## Searching crystals with the Heusler structure for a chosen volume per atom

We're looking among 14 crystals with the Heusler structure for one with a volume per atom of 14.05 Å³, give or take 0.30 Å³. Each candidate is calculated with r2SCAN in GPAW 26.7.0, one after the other.

Here's the mean atomic mass of each candidate, known before we start.

```
candidate  mean atomic mass (u)
AlCu2Ag                   65.49
Li2InPb                   83.97
NbAlCo2                   59.44
Au2PdSn                  154.77
LiGa2Au                   85.84
LiPd2As                   73.68
CrRu2Si                   70.56
LiAg2Ge                   73.83
ScAuPb2                  164.08
YCu2Sn                    83.68
MgIr2Si                  109.21
ScRuGe2                   72.82
MgInPd2                   87.99
LiIr2Sn                  127.52
```

Earlier results for crystals with the Heusler structure show that those with a higher mean atomic mass mostly have a larger volume per atom. That gives us a way to choose the next candidate.

The first candidate is YCu2Sn, which gives 17.91 Å³. The result is above the target, so we pick a crystal with a lower mean atomic mass, namely AlCu2Ag at 65.49 u, and get 13.75 Å³. So this crystal is the match, and the search ends after two runs.